### Matching a set maximum zone-centre phonon frequency without LO shift within crystals with the cubic Laves structure

Which of these 12 crystals with the cubic Laves structure has a maximum zone-centre phonon frequency without LO shift of 354.8 cm⁻¹, within 7.0 cm⁻¹? We find out by calculating one candidate after another with PET-OMat-S in UPET. Each candidate with its mean atomic mass, which we already have:

```json
[
  {"candidate": "Zn2Pb", "mean atomic mass (u)": 113},
  {"candidate": "MgZn2", "mean atomic mass (u)": 52},
  {"candidate": "YFe2", "mean atomic mass (u)": 67},
  {"candidate": "ZrAl2", "mean atomic mass (u)": 48},
  {"candidate": "LuNi2", "mean atomic mass (u)": 97},
  {"candidate": "NbCo2", "mean atomic mass (u)": 70},
  {"candidate": "TaCo2", "mean atomic mass (u)": 100},
  {"candidate": "YNi2", "mean atomic mass (u)": 69},
  {"candidate": "MgCu2", "mean atomic mass (u)": 50},
  {"candidate": "SrPt2", "mean atomic mass (u)": 159},
  {"candidate": "NbRu2", "mean atomic mass (u)": 98},
  {"candidate": "NbOs2", "mean atomic mass (u)": 158}
]
```

Among crystals with the cubic Laves structure, a higher mean atomic mass has mostly gone with a lower maximum zone-centre phonon frequency without LO shift in earlier results, so the search uses that.

Starting with NbOs2, we get a maximum zone-centre phonon frequency without LO shift of 239.7 cm⁻¹. Too low, so we go to a lower mean atomic mass: TaCo2 (100 u), which gives 356.9 cm⁻¹. TaCo2: 356.9 cm⁻¹, on target. In total, two runs.